The aim is to find the biaxial strain in the (001) plane at which the density of ScAl2GaP4 (P4/mmm) reaches 3.44 g/cm³, within 0.01 g/cm³. Calculations with r2SCAN in the unnamed plane-wave code are used to answer this. Calculations are available only at the settings 0, +1, +2 and +3 %.

The first run, at 0 %, gives 3.56 g/cm³. At this stage the value was too high. It is known that stretching a crystal usually lowers its density. The search therefore turned to +1 %, and the result was 3.52 g/cm³. A straight line fitted to the previous two runs crosses the target at about +3.0 %. The next calculation uses the closest available setting, +3 %, and yields 3.42 g/cm³. The target is bracketed by the runs at +1 % and +3 %. A calculation at +2 %, in between, gives 3.47 g/cm³. Although the target of 3.44 g/cm³ lies between the results for +2 % and +3 %, which are adjacent settings, neither result is within the tolerance. Of the two, +3 % comes closest, giving 3.42 g/cm³. Interpolating linearly between them, the target would be reached at about +2.6 %.